**Which biaxial strain in the (0001) plane gives Si3Sn (R3m) the density we want**

This search looks for the biaxial strain in the (0001) plane that gives Si3Sn (R3m) a density of 3.53 g/cm³, within 0.01 g/cm³. All runs use PBEsol in ABINIT 10.8.3. Runs can only be done at the following settings: 0, +1.5, +3 and +4.5 %.

The first run, at +3 %, gives 3.45 g/cm³. So far the result is too low. The physics helps here: stretching a crystal usually lowers its density. Following that, we go to +1.5 %, which gives 3.53 g/cm³. With that, the result is inside the tolerance and no further runs are needed.